Which of these 13 films that contain silicon has an electron affinity of 2.850 eV, within 0.100 eV? I calculated the electron affinity one candidate at a time with r2SCAN in VASP 6.6.1. The table lists the band gap of each candidate, known from previous calculations.

```
candidate       crystal structure             film  band gap (eV)
K2SiF6(110)                 Fm-3m           11.4 Å          7.985
MgSiN2(11-20)                R-3m            4.2 Å          0.856
MgSiAs2(110)                I-42d            6.3 Å          0.606
SiO2(110)                  rutile           11.9 Å          4.800
SiC(100)                     Pmma            9.0 Å          0.330
Si2SnN4(010)               P2_1/m            6.1 Å          0.974
Cu2SiSeS2(010)               Imm2           11.0 Å          0.632
SiSn(10-10)                 P-3m1  3.7 Å, H-capped          1.791
NaLiSiH6(110)               F-43m           10.0 Å          2.409
TiSiO4(010)                  Cmmm           15.7 Å          1.261
Si3Sn(001)                   Cmcm  4.0 Å, H-capped          2.303
NbSi2BiO8(100)              I-4m2            3.4 Å          1.478
AlSiP3(001)                  Pnma            9.1 Å          0.454
```

Guide for the choice: in earlier results for films that contain silicon, those with a larger band gap mostly have a smaller electron affinity. Candidate 1 is AlSiP3(001), with an electron affinity of 4.908 eV. The result is above the target, so the next candidate should have a larger band gap. NaLiSiH6(110) has 2.409 eV and comes out at 2.617 eV. A straight line through the last two results puts the target at a band gap of about 2.210 eV. Among the remaining candidates, Si3Sn(001) comes nearest, at 2.303 eV. It gives 2.901 eV. So this crystal is the one, and no further candidates need checking.